At which biaxial strain in the (001) plane does the electron mean free path at 300 K of Ir (fcc) come to 9.18 nm, within 0.10 nm? This question is answered here with r2SCAN calculations in the unnamed code. Only the settings -3, -1.5, 0, +1.5 and +3 % were available for the runs.

The first run, at 0 %, gives 8.52 nm.

This is too low, and one run alone does not show which way to go, so a second run was made at +1.5 %, which gives 7.62 nm.

According to a straight line through the last two points, the target lies at about -1.1 %. The nearest setting that can be used is -1.5 %, which gives 9.16 nm.

This value is sufficiently close to the target, and so no further runs were needed.